To find a crystal among 9 crystals that contain iodine with a band gap of 3.86 eV to within 0.10 eV, sequential PBEsol calculations were carried out in VASP.

Values of the volume per atom from earlier calculations were available for all candidates and are given below.

```
candidate            volume per atom (Å³)
ScGaI6 (P-1)                         40.2
NaI (P1)                             33.7
KI (zinc blende)                     60.8
NaHI (P4/nmm)                        20.9
AgI (Imm2)                           33.5
MgI (wurtzite)                       33.9
Na2I (antifluorite)                  39.8
H2CI2 (Fmm2)                         21.5
NaI (P6_3/mmc)                       40.4
```

Previous results on crystals that contain iodine showed the volume per atom and the band gap mostly rising together, those with a larger volume per atom having a larger band gap. This guided the search.

1. First, 1.18 eV was obtained for AgI.
2. To raise the result, we selected NaI (P6_3/mmc), whose volume per atom of 40.4 Å³ was larger, and obtained 3.47 eV.
3. As the result was too low, KI followed, with a larger volume per atom of 60.8 Å³. It gave 3.93 eV.

After three runs, KI was found to meet the target, with 3.93 eV.